# Search for the biaxial strain in the (001) plane at which Ti3SiO8 (C2/m) reaches a set band gap

At which biaxial strain in the (001) plane does the band gap of Ti3SiO8 (C2/m) come to 1.373 eV, within 0.006 eV? I settle this with PBE calculations in CP2K 2026.2. The set of settings I can compute is fixed to -0.8, 0, +0.8 and +1.6 %, and no other setting can be checked.

I start at 0 %. The result is 1.473 eV.

This is too high. With only one run, I cannot tell which way to go, so I try +1.6 % next. It gives 1.375 eV. With this the target is met, and I close the search after two runs.